Search over biaxial strain in the (001) plane for a chosen volume per atom of Ga2CdGeN4 (I-4)

At which biaxial strain in the (001) plane does the volume per atom of Ga2CdGeN4 (I-4) come to 12.784 Å³, within 0.020 Å³? The search answers this with SevenNet-l3i5 calculations in SevenNet 0.13.0. Calculations are available only at -1.5, -0.75, 0, +0.75 and +1.5 %.

The search starts at −0.75 %. The result is 12.559 Å³. A result that is too low calls for a change of setting. The change is chosen because stretching a crystal usually gives it more volume. 0 % is taken next. It yields 12.636 Å³. A linear estimate gives about +1.44 %. The run is made at +1.5 %, as close as the settings allow. The result is 12.783 Å³. The target of 12.784 Å³ is reached within the tolerance. The search ends after three runs.